Which of the 8 crystals that contain sulfur has an effective hole mass of 0.767 mₑ, to within 0.020 mₑ? Calculations with PBE in CP2K 2026.2 answer this, taking one candidate at a time. Earlier calculations give the following values of minimum direct gap for the candidates.

```
candidate  structure  minimum direct gap (eV)
ZnSn2SeS2       P3m1                    1.558
MgHgS2           R3m                    0.638
Ca3Se2S        P-6m2                    3.004
Y2TeS2        I4_1md                    1.715
Li2AlInS4        I-4                    2.787
Al2SeS        Pmn2_1                    1.808
TiPbSO2         P4mm                    1.446
MgZnCd2S4       P3m1                    1.457
```

The choice is guided by earlier results for crystals that contain sulfur, in which a larger minimum direct gap was mostly accompanied by a larger effective hole mass.

Run 1: MgZnCd2S4, 0.427 mₑ. The result falls short of the target. The next candidate has a larger minimum direct gap: Al2SeS (1.808 eV), giving 1.022 mₑ. A linear estimate gives about 1.658 eV for the minimum direct gap required. Among the candidates not yet calculated, Y2TeS2 is closest at 1.715 eV. Its result is 1.438 mₑ. The result for Y2TeS2 runs counter to the expected trend and moves away from the target, which shows that more than the minimum direct gap is involved. Further candidates are calculated. Since the value lies above the target, ZnSn2SeS2 is chosen for its smaller minimum direct gap of 1.558 eV. It yields 0.782 mₑ. This crystal is the one sought, and the search ends after four runs.